Calculations with WC in FLEUR are used to find, among 11 crystals of space group R3m, a crystal with a minimum direct gap of 0.4 eV, within 0.1 eV. The candidates are treated one at a time. Structural relaxation had been carried out beforehand with PBEsol, and the resulting structures were used without further change.

Values of the mean atomic mass, available beforehand for every candidate, are collected in the table below.

```
candidate,mean atomic mass (u)
SrMgSO,40.0
Cu3TeS3Cl,56.2
ZnPbSeS,95.9
SiC,20.0
NbCu3Te3Se,93.2
MgTiO3,24.0
InAlSb2,96.3
YGaN2,46.7
Si3Ge,39.2
Mg4Zn3O7,29.0
CsGeCl3,62.4
```

Among crystals of space group R3m, a higher mean atomic mass has generally been found to accompany a smaller minimum direct gap in earlier results. The selection of candidates is guided accordingly.

1. The first candidate is Cu3TeS3Cl, with a minimum direct gap of 0.8 eV.
2. To lower the result, a candidate with a higher mean atomic mass is selected, namely CsGeCl3 (62.4 u). It yields 1.2 eV.
3. This departs from the rule of thumb: the result for CsGeCl3 lies further from the target, so factors other than the mean atomic mass must also play a part. To lower the result, a candidate with a higher mean atomic mass is selected, namely ZnPbSeS (95.9 u). It yields 1.4 eV.
4. With ZnPbSeS, the result diverged from the target in spite of the rule of thumb, which suggests that more than the mean atomic mass is involved. Since the result exceeds the target, the next candidate is chosen with a higher mean atomic mass. This is InAlSb2, with a mean atomic mass of 96.3 u, and its calculation yields 0.4 eV.

With this result, the crystal sought has been found, the target of 0.4 eV having been met after four runs.